The biaxial strain in the (010) plane needed for a chosen volume per atom in ScAl2GaN4 (Pm)

For ScAl2GaN4 (Pm), which biaxial strain in the (010) plane brings the volume per atom to 11.8 Å³, within 0.1 Å³? We calculate it with PET-MAD-S 1.6, using UPET. Only 0, +1.5, +3 and +4.5 % are possible settings for a run here.

The first calculation is at +4.5 %, and it gives 12.4 Å³. So far the result is too high. The physics helps here: stretching a crystal usually gives it more volume. Following that, we run +1.5 % and obtain 11.8 Å³. That lands within the tolerance around the target 11.8 Å³, and we stop.